Locating a desired Young's modulus among crystals of space group I4_1/amd that contain boron

Which of 8 crystals of space group I4_1/amd that contain boron has a Young's modulus of 463.0 GPa, within 5.0 GPa? Candidates were calculated one after another with PBEsol in the unnamed code. The formation energy of each candidate, known from earlier calculations, is listed in the following table.

\begin{tabular}{lr}
\hline
candidate & formation energy (eV/atom) \\
\hline
BSbO4 & -1.719 \\
MnB & -0.541 \\
TaB2 & -0.705 \\
MoB2 & -0.351 \\
TaBO4 & -2.795 \\
TiB & -0.865 \\
MoB & -0.568 \\
WB & -0.430 \\
\hline
\end{tabular}

The choice of the next candidate was based on earlier results for crystals of space group I4_1/amd that contain boron, in which a higher formation energy mostly accompanies a higher Young's modulus.

1. Starting with MoB, we obtain a Young's modulus of 537.5 GPa.
2. Next, BSbO4 was chosen for its lower formation energy of −1.719 eV/atom, since the previous value was too high. It yields 312.9 GPa.
3. From the last two results, a straight line meets the target at a formation energy of roughly −0.950 eV/atom. Among those left, TiB is nearest with −0.865 eV/atom, and its result is 459.9 GPa.

The search among crystals stopped here, with the sought crystal identified after three runs.